### Matching a wanted mean nearest-neighbour distance within crystals of space group P31m that contain nitrogen

The task is to pick out, from 13 crystals of space group P31m that contain nitrogen, one with a mean nearest-neighbour distance of 2.1816 Å within 0.0200 Å. The candidates are calculated singly with PET-MAD-S 1.6 in UPET 0.3.1.

The mean atomic mass is already known for every candidate and is listed below.

| candidate | mean atomic mass (u) |
|---|---|
| YIn5N6 | 62 |
| Zr3Hf3C5N | 74 |
| Al3Ga2BN6 | 26 |
| Al9Ga2InN12 | 28 |
| ScAl2In3N6 | 44 |
| Ga2InB3P3N3 | 35 |
| Ga6AsN5 | 47 |
| YSc3Ga3In2N9 | 44 |
| AlB5N6 | 14 |
| Ta4CN | 125 |
| Al9GaIn2N12 | 30 |
| Ta2NbV3N6 | 58 |
| Al2InB3N6 | 24 |

Among crystals of space group P31m that contain nitrogen, a higher mean atomic mass has mostly gone with a larger mean nearest-neighbour distance in earlier results, so that is our guide here.

Starting with AlB5N6, we get a mean nearest-neighbour distance of 1.5900 Å. The result is below the target, so the next pick has a higher mean atomic mass. That is Zr3Hf3C5N, with 74 u, and it gives 2.3119 Å. A linear estimate from the last two results points to a mean atomic mass near 63 u. The nearest remaining candidate is YIn5N6 (62 u), which gives 2.1705 Å. With that, we have found the crystal we wanted, and no further candidates need checking.